The question: which of 8 crystals of two elements has a Debye temperature of 357.23 K, within 7.00 K? The Debye temperature is calculated with PBEsol in VASP 6.6.1, for one candidate at a time. Each candidate's mean nearest-neighbour distance is already known from earlier work. Here they are.

\begin{tabular}{lrr}
\hline
candidate & structure & mean nearest-neighbour distance (Å) \\
\hline
Al2Co & Cmcm & 2.4754 \\
TiO2 & rutile & 1.9444 \\
ZnS & wurtzite & 2.3202 \\
YGa3 & Cu3Au type & 2.9759 \\
InRu & CsCl type & 2.7612 \\
AlAs & zinc blende & 2.4602 \\
Al2Cu & I4/mmm & 2.6071 \\
TaN & rock salt & 2.1899 \\
\hline
\end{tabular}

Among crystals of two elements, a larger mean nearest-neighbour distance mostly goes with a lower Debye temperature. We use this to choose the next candidate.

Start with TaN. The calculated Debye temperature is 441.29 K.

That is too high. So we pick a crystal with a larger mean nearest-neighbour distance: ZnS, whose mean nearest-neighbour distance is 2.3202 Å. It gives 351.89 K.

The search ends with ZnS, at 351.89 K, after two runs.